We look for a crystal with a band gap of 1.1 eV, give or take 0.1 eV, among 14 crystals that contain aluminium. Each candidate is calculated in turn with LDA in GPAW 26.7.0. All structures used here were first relaxed with HSE06.

The table below lists the mean atomic mass of each candidate, which is already known.

| candidate | mean atomic mass (u) |
|---|---|
| Sc3AlGa4As8 (Pm) | 65 |
| GaAlSb2 (P3m1) | 85 |
| NaAlHg2S4 (I-42m) | 72 |
| AlInAs2 (P3m1) | 73 |
| AlAuHg2S4 (I-42m) | 94 |
| AlN (wurtzite) | 20 |
| Al2AsP (P2_1/m) | 40 |
| Al3Ga3Sb2As3P (Cm) | 66 |
| Al2CuAuSe4 (I-4) | 79 |
| Al2In3P5 (I-4m2) | 55 |
| AlCuS2 (R-3m) | 39 |
| AlGaTeS2 (P4_3) | 58 |
| AlAgHg2S4 (I-42m) | 83 |
| GaAlAs2 (P3m1) | 62 |

In crystals that contain aluminium, as earlier results show, the band gap mostly decreases as the mean atomic mass becomes higher. This served as our guide in the search.

First we calculate Al3Ga3Sb2As3P and obtain 0.8 eV. Too low, so we move to a lower mean atomic mass. The candidate GaAlAs2 has 62 u and gives 0.7 eV. The result for GaAlAs2 moved away from the target, against the rule of thumb, so the mean atomic mass is not all that counts. We continue the search. Since the value is too low, the next choice is Al2In3P5, with a lower mean atomic mass of 55 u. Its result is 1.1 eV. This is the crystal we were looking for, so the search ends here.